Selecting a crystal from the crystals of space group Pmm2 by its mean nearest-neighbour distance

We sought which of 14 crystals of space group Pmm2 has a mean nearest-neighbour distance of 1.5538 Å, within 0.0400 Å, calculating the mean nearest-neighbour distance one candidate at a time with PBE+D3(BJ) in the unnamed plane-wave code.

The following table lists the mean atomic mass, already known, for each of the candidates.

```
candidate	mean atomic mass (u)
Cu6Te5S	88
AlB3P2N2	19
TiReW2S8	72
ReW3S8	83
VSn3S8	55
GaB3P2N2	24
ZnHgTeSe	118
TiReWMoS8	64
HfSnPbC	129
SiC3	16
AlB3As2P2	34
InB3P2N2	30
GaB3AsN3	27
WMo3S8	61
```

In earlier results for crystals of space group Pmm2, crystals with a higher mean atomic mass mostly had a larger mean nearest-neighbour distance as well, which guides the selection here.

For the first candidate, HfSnPbC, the calculation gives 2.3670 Å. As the result is too high, WMo3S8 was taken next because of its lower mean atomic mass, 61 u, and it gives 2.4007 Å. Contrary to the rule of thumb, the result for WMo3S8 moved away from the target, which shows that the mean atomic mass alone does not determine the outcome. Being too high, this led us to a candidate with a lower mean atomic mass, namely SiC3 (16 u), for which the calculation gives 1.5479 Å. The search therefore ends with this crystal, which is the one that was sought.